Tuning the mean nearest-neighbour distance of ZrSb2 (Fddd) by biaxial strain in the (100) plane

For ZrSb2 (Fddd), the mean nearest-neighbour distance should reach 3.0471 Å, give or take 0.0040 Å. The setting varied is the biaxial strain in the (100) plane, and each run uses PBE in CP2K. Runs are available only at the following settings: -2.25, -1.5, -0.75 and 0 %.

A first run at 0 % yields 3.1188 Å.

So far the result is too high. It is known that stretching a crystal usually moves its atoms apart, which points the search toward -0.75 %. That run gives 3.0950 Å.

From a straight line through the two latest results, the target should be reached at roughly -2.26 %. At -2.25 %, the nearest setting available, the result is 3.0472 Å.

This is close enough to 3.0471 Å, so no further runs are needed.